## Finding the pressure that gives Sc2AlInN4 (Cm) a chosen lattice parameter b

Calculations with PET-OMat-S in UPET seek the pressure at which the lattice parameter b of Sc2AlInN4 (Cm) equals 3.148 Å, within 0.002 Å. Runs can be made at 0, 2.5, 5 and 10 GPa only.

The search starts at 0 GPa. This gives 3.161 Å.

The last result was too high. In general, pressure usually shortens the lattice parameters. This led to 2.5 GPa as the next setting, with a result of 3.149 Å. This is within the tolerance, and the search ended.